Our target is a band gap of 2.24 eV for SrS (rock salt), within 0.01 eV. We vary the thickness of a film with (001) faces and calculate each setting with LDA in GPAW. Here the calculation accepts only a few settings, namely 8.9, 11.8, 14.8 and 17.7 Å.

We begin at 17.7 Å, which gives 2.18 eV. Our first choice is the setting at one end of the range, and the result is too low. Only one side is left to search. We continue with 14.8 Å, which gives 2.21 eV. The last step goes the right way but not far enough, so we move on to 11.8 Å. It gives 2.24 eV. The result matches 2.24 eV within the tolerance, which ends the search.